The aim is the pressure at which SnO2 (rutile) has a lattice parameter a of 4.690 Å, within 0.005 Å. Runs with PBEsol in GPAW 26.7.0 are used to find it. Runs are available only at 0, 4, 8 and 12 GPa.

The run at 4 GPa comes first and gives 4.722 Å. So far the value was too high. The next setting, 12 GPa, lies on the side indicated by the fact that pressure usually shortens the lattice parameters. Its result was 4.656 Å. By a straight line through the two latest values, the target lies at about 7.9 GPa. At 8 GPa, the nearest setting, the result is 4.687 Å. The value is close enough to the target, so no further run is needed. The search took three runs.

The following table gives every run described above, in order of execution.

| pressure (GPa) | a (Å) |
|---|---|
| 4 | 4.722 |
| 12 | 4.656 |
| 8 | 4.687 |